I wanted to find which of 12 crystals of three elements has a minimum direct gap of 1.1 eV, within 0.2 eV, calculating the minimum direct gap for one candidate at a time with GLLB-SC in GPAW. The crystal structures were relaxed beforehand with PBE.

Below, each candidate is shown with its mean atomic mass, known in advance.

```json
[
  {"candidate": "MgSiP2", "structure": "Pna2_1", "mean atomic mass (u)": 29},
  {"candidate": "AlB2N3", "structure": "Cm", "mean atomic mass (u)": 15},
  {"candidate": "Rb2Sn2O3", "structure": "R-3m", "mean atomic mass (u)": 65},
  {"candidate": "K2PdCl6", "structure": "Fm-3m", "mean atomic mass (u)": 44},
  {"candidate": "CsClO3", "structure": "R3m", "mean atomic mass (u)": 43},
  {"candidate": "Ge5Te4S", "structure": "Cm", "mean atomic mass (u)": 91},
  {"candidate": "Ca3In2N4", "structure": "C2/c", "mean atomic mass (u)": 45},
  {"candidate": "Na2BrF", "structure": "Pmmn", "mean atomic mass (u)": 36},
  {"candidate": "GaPO4", "structure": "I-4", "mean atomic mass (u)": 27},
  {"candidate": "GaInO3", "structure": "R-3", "mean atomic mass (u)": 47},
  {"candidate": "SnPbO3", "structure": "cubic perovskite", "mean atomic mass (u)": 75},
  {"candidate": "GePbCl4", "structure": "R-3m", "mean atomic mass (u)": 70}
]
```

Earlier results for crystals of three elements link the two properties: a higher mean atomic mass mostly means a smaller minimum direct gap. I pick the candidate accordingly. I started with MgSiP2 and obtained 3.3 eV. The result is above the target. Next came GaInO3, with a higher mean atomic mass of 47 u, which gave 3.5 eV. Against the rule of thumb, GaInO3 moved away from the target. Since the mean atomic mass does not decide everything, I carried on. Since the value exceeds the target, I took GePbCl4, whose mean atomic mass is higher at 70 u. The result was 5.3 eV. The result for GePbCl4 moved away from the target, against the rule of thumb, so mean atomic mass alone does not settle the matter. I continued the search. To bring the value down, I picked Ge5Te4S, with a higher mean atomic mass (91 u), and got 1.1 eV. This crystal is the one I was looking for.